**Finding the biaxial strain in the (0001) plane that gives IrSn (NiAs type) a desired Fermi velocity**

We want to find the biaxial strain in the (0001) plane at which IrSn (NiAs type) has a Fermi velocity of 8.4 ×10⁵ m/s, to within 0.1 ×10⁵ m/s, using PBEsol calculations in the unnamed code. Calculations are available only at the following settings: -1.6, -0.8, 0, +0.8 and +1.6 %.

The first run, at 0 %, gives 8.0 ×10⁵ m/s. Since the result is too low and one point says nothing about the trend, we add a run at -0.8 %. It gives 8.2 ×10⁵ m/s. A linear estimate from the last two points puts the target near -1.60 %, so we run at -1.6 %, the closest setting, and obtain 8.4 ×10⁵ m/s. This is within the tolerance, so the search ends here after three runs.

The following table gathers the runs described in this section, arranged in the order in which they were performed.

```
strain (%)  mean Fermi velocity (×10⁵ m/s)
0                                      8.0
-0.8                                   8.2
-1.6                                   8.4
```